**Searching among crystals of space group Pmm2 for a crystal with a chosen band gap**

Calculations at the LDA level in VASP 6.6.1 are used here to find, one by one, which of 11 crystals of space group Pmm2 has a band gap of 2.22 eV, within 0.08 eV. All structures come from an earlier relaxation with r2SCAN. The mean atomic mass is already known for each candidate and is listed below.

| candidate | mean atomic mass (u) |
|---|---|
| Cd8Te7Se | 117 |
| Zn8Te7Se | 93 |
| Hg8Te7Se | 161 |
| BaTi2PbO6 | 54 |
| Zr2TaNbN4 | 64 |
| CaTi2PbO6 | 44 |
| BeCdSeS | 58 |
| SrTi2PbO6 | 49 |
| Mg8Te7Se | 73 |
| GaIn3Sb2As2 | 101 |
| Ti2NbMoSi4 | 50 |

Guiding the choice is a rule from earlier results for crystals of space group Pmm2: as mean atomic mass rises, band gap mostly falls.

A first calculation on BeCdSeS yields 1.37 eV. The value lies below the target. A candidate with a lower mean atomic mass is needed. CaTi2PbO6, at 44 u, gives 2.27 eV. The search is complete after two runs, since this crystal meets the target.